## The band gap across crystals that contain bismuth: locating a target value

The target is a band gap of 0.696 eV ± 0.060 eV. Among 11 crystals that contain bismuth, candidates are calculated one by one using r2SCAN+D4 (VASP). Crystal structures were relaxed beforehand with r2SCAN+D3(BJ). The candidates and their known mean atomic mass:

| candidate | structure | mean atomic mass (u) |
|---|---|---|
| BiSbTe3 | P2_1/m | 142.71 |
| Bi5SbS9 | Cm | 97.01 |
| BiSbTeSe2 | R3m | 123.26 |
| BiBrO | Pnma | 101.63 |
| BiSbTe3 | P2/m | 142.71 |
| Bi3SbTe4S2 | Cm | 132.32 |
| AlBiSb2Te6 | R3m | 124.51 |
| Bi3SbTe6 | Cm | 151.43 |
| BiSbTe3 | R3m | 142.71 |
| BiSeBr | Pnma | 122.62 |
| CuBiSeCl2 | Cmcm | 84.48 |

Earlier results for crystals that contain bismuth show that a higher mean atomic mass mostly accompanies a smaller band gap. This trend guides the choice of candidates.

Starting with AlBiSb2Te6, the band gap is 0.000 eV. The result is too low. Next is a crystal with a lower mean atomic mass: BiBrO, with 101.63 u. It gives 3.106 eV. From a linear fit to the last two results, the target corresponds to a mean atomic mass near 119.38 u. BiSeBr, at 122.62 u, is calculated next: 1.901 eV. The next candidate, BiSbTeSe2, has a higher mean atomic mass of 123.26 u, chosen because the last result was too high. Its result is 0.767 eV. We find no crystal that meets the criterion. The expected mean atomic mass lies between 123.26 u and 124.51 u, as inferred from the computed values and the rule used to select candidates. None of the candidates not yet computed has a mean atomic mass in that range. The closest computed value, 0.767 eV, belongs to BiSbTeSe2.